For ScIn3Cu4O8 (C2/m), the biaxial strain in the (001) plane is sought at which the band gap comes to 0.691 eV within 0.008 eV. The runs use PBE in Quantum ESPRESSO. Calculations are available only at the following settings: -1.6, -0.8, 0, +0.8 and +1.6 %.

The run at +1.6 % comes first and gives 0.528 eV.

A value that is too low at an extreme setting leaves one direction open. The search moves to 0 %, which gives 0.624 eV.

By a linear estimate, the target lies at about -1.12 %. The next run uses the nearest available setting, -0.8 %, and gives 0.659 eV.

A linear estimate from the last two runs points to about -1.53 %. The closest setting available is -1.6 %, which gives 0.689 eV.

The value falls inside the tolerance around the target, 0.691 eV, and the search ends.

The runs appear in the table below in the order in which they were carried out.

\begin{tabular}{lr}
\hline
strain (\%) & band gap (eV) \\
\hline
1.6 & 0.528 \\
0 & 0.624 \\
-0.8 & 0.659 \\
-1.6 & 0.689 \\
\hline
\end{tabular}